**BeCu (CsCl type): adjusting the share of Be replaced by Zn to reach a set lattice parameter c**

Using VASP and PBEsol, we search for the share of Be replaced by Zn at which BeCu (CsCl type) reaches a lattice parameter c of 4.6207 Å within 0.0200 Å. Calculations are available only at the following settings: 0, 33.3, 66.7 and 100 %.

Starting at 66.7 %, the calculation yields 4.9560 Å. One run cannot show whether to increase or decrease the setting, and the value is too high. At 33.3 % we obtain 4.8482 Å.

Moving further in the same direction, to 0 %, we obtain 4.6156 Å. That value lies close enough to the target of 4.6207 Å, and the search stops after three runs. An interpolated estimate for exactly 4.6207 Å is about 0.7 %.

Gathered in one place, the runs of this exercise are listed below in the sequence in which they were made.

\begin{tabular}{lr}
\hline
share replaced (\%) & c (Å) \\
\hline
66.7 & 4.9560 \\
33.3 & 4.8482 \\
0 & 4.6156 \\
\hline
\end{tabular}